The task is to find the shear strain between [11-20] and [0001] at which the mean nearest-neighbour distance of ScFeBi2O6 (R3) reaches 2.0875 Å, within 0.0009 Å. Calculations with PET-OMat-S in UPET answer it. The search is limited to 0, +2.25, +4.5 and +6.75 %. Runs cannot be made at any other setting.

A first calculation at +2.25 % gives 2.0856 Å.

Too low so far. To find the direction, the next run is at 0 %. The result is 2.0899 Å.

0 % and +2.25 % are neighbouring settings. The target of 2.0875 Å lies between their results. Neither result is within the tolerance. The closest is +2.25 %, at 2.0856 Å. A straight line between the two results reaches the target at about +1.3 %.